# Screening crystals of four elements for a target value of mean nearest-neighbour distance

We seek, among 14 crystals of four elements, a crystal with a mean nearest-neighbour distance of 1.78 Å to within 0.03 Å. Each candidate is calculated in turn with LDA, using Quantum ESPRESSO 7.5.

The table below lists the mean atomic mass, already known, for each of the candidates.

```
candidate           mean atomic mass (u)
AlGa2InO6 (R3)                        38
CdPbTeSe (P3m1)                      132
AlBPN (P3m1)                          21
Al4GaInP6 (P3m1)                      40
Ta2CrRuN2 (P4mm)                      90
Rb2CdSe2O6 (R-3m)                     49
Sr2ZrTiO6 (Fm-3m)                     41
TiAlCuIr (F-43m)                      83
VCd2AsO7 (Cm)                         42
Ca2TaBiO6 (P4/mmm)                    57
Zr2Hf2C3N (R3m)                       74
CaZnBeGe2 (P4/nmm)                    52
YSc2InO6 (R3)                         39
CrCdFeCo (F-43m)                      70
```

In earlier results for crystals of four elements, the mean atomic mass and the mean nearest-neighbour distance have mostly risen together, so that a higher mean atomic mass points to a larger mean nearest-neighbour distance. This serves as a guide for the search.

1. Taking Al4GaInP6 as the first candidate, we obtain a mean nearest-neighbour distance of 2.36 Å.
2. The value is above the target, and the next candidate is therefore AlBPN, whose mean atomic mass of 21 u is lower. Its result is 1.75 Å.

This meets the target 1.78 Å within the tolerance, and the search among the crystals concludes after two runs.